For ZnSiAsP (R3m), the Fermi velocity depends on the biaxial strain in the (0001) plane. This search finds the biaxial strain in the (0001) plane that gives a Fermi velocity of 4.63 ×10⁵ m/s, within 0.03 ×10⁵ m/s. The calculations are done with vdW-DF-cx in SIESTA. Calculations are restricted to the settings -3, -2, -1 and 0 %.

The starting setting is 0 %. The calculated value there is 4.37 ×10⁵ m/s. With −1 %, the second run gives 4.42 ×10⁵ m/s. It is chosen because the first run, made at the end of the range, gave a value that is too low. Only one side of the range was left to search. The value approached the target but did not reach it. The setting is moved further, to −2 %. There the value is 4.61 ×10⁵ m/s. The target of 4.63 ×10⁵ m/s is reached within the tolerance. The search stops after three runs.